Which of these 8 films that contain titanium has an ionisation energy of 8.0 eV, within 0.1 eV? We calculate the ionisation energy for one candidate at a time, using LAK in VASP. A different method, PBEsol, was used earlier to relax the crystal structures.

Each candidate's band gap is known from earlier calculations, as shown in this table:

```
candidate         crystal structure                     film  band gap (eV)
TiSiO4(100)                    Cmmm                   12.5 Å            1.8
Ti2SeO3(101)                      –  10 Å, Se at the surface            1.3
TiC(110)                zinc blende                    8.3 Å            0.3
ZrTiO4(010)                    P2/c                   15.4 Å            3.7
TiO2(100)                  P4_2/mnm                   13.8 Å            2.7
TiGe2O6(001)                     C2                   17.3 Å            4.3
MgTiBi2O6(11-20)                R-3                   11.3 Å            2.4
Ti5Se2O8(001)                     –  12 Å, Se at the surface            0.8
```

Here is a helpful pattern from earlier results: among films that contain titanium, the band gap and the ionisation energy mostly rise together. So we let the band gap guide our choice.

For ZrTiO4(010), the first one we try, the ionisation energy is 8.4 eV. Since the result is too high, the next candidate should have a smaller band gap. We take MgTiBi2O6(11-20) (2.4 eV) and get 5.9 eV. We are below the target, which points to a larger band gap. The next candidate is TiO2(100), with a band gap of 2.7 eV, and it gives 8.1 eV. That is the crystal we wanted. The search ends here.